The task is to find the thickness of a hydrogen-capped film with (110) faces that puts the ionisation energy of C (diamond) at 3.512 eV, with a tolerance of 0.030 eV. We calculate with LDA, using SIESTA. The crystal structures were relaxed beforehand with PBEsol, a different method from the one used here. The available settings are 3.8, 5, 6.3 and 7.5 Å. There are no runs at any other setting.

The first calculation, at 6.3 Å, yields 3.644 eV. That is too high, and one run does not tell us which way to go. So a second run at 3.8 Å: it gives 4.201 eV. The result moved away from the target. So we try 7.5 Å instead, on the opposite side: 3.530 eV. So 7.5 Å is the answer, with 3.530 eV. We needed three runs.